Finding a given bulk modulus within crystals that contain indium

Among 12 crystals that contain indium, one with a bulk modulus of 126.64 GPa, within 3.00 GPa, is sought. Each candidate gets a separate MACE-MPA-0+D3(BJ) calculation in MACE 0.3.16.

The table lists the mean nearest-neighbour distance for each candidate, taken from earlier calculations.

\begin{tabular}{lrr}
\hline
candidate & structure & mean nearest-neighbour distance (Å) \\
\hline
In7BAs2P6 & Pm & 2.4283 \\
In8Se5S3 & Cm & 2.5839 \\
GaInAsN & Cm & 2.1384 \\
AlIn7As2P6 & Pm & 2.5190 \\
In5As3P2 & R3m & 2.5997 \\
Ga2In8As8PN & C2 & 2.4841 \\
Al3In2As3P2 & R3m & 2.4549 \\
In2AsP & Ama2 & 2.5757 \\
Mg2Zn4GaIn3O12 & Pm & 2.0042 \\
YSc2In3N6 & C2/m & 2.2704 \\
MgZn2GaInO6 & Pm & 1.9787 \\
AlGa2InO6 & Cm & 1.8798 \\
\hline
\end{tabular}

Earlier results for crystals that contain indium show that a larger mean nearest-neighbour distance mostly goes with a lower bulk modulus. This guides the choice.

Candidate one is Ga2In8As8PN, at 63.01 GPa. Too low, so the search moves to a smaller mean nearest-neighbour distance and takes GaInAsN (2.1384 Å), which yields 61.21 GPa. Contrary to the rule, the result for GaInAsN is further from the target. Other factors besides the mean nearest-neighbour distance play a part, and the search proceeds. Since the result lies below the target, AlGa2InO6 comes next, with a smaller mean nearest-neighbour distance of 1.8798 Å. Its value is 142.45 GPa. A straight line through the last two results puts the target at a mean nearest-neighbour distance of about 1.9301 Å. Of the remaining candidates, MgZn2GaInO6 comes nearest, at 1.9787 Å, and gives 139.06 GPa. Since the result lies above the target, Mg2Zn4GaIn3O12 comes next, with a larger mean nearest-neighbour distance of 2.0042 Å. Its value is 125.73 GPa. After five runs, Mg2Zn4GaIn3O12 gives 125.73 GPa, meeting the target.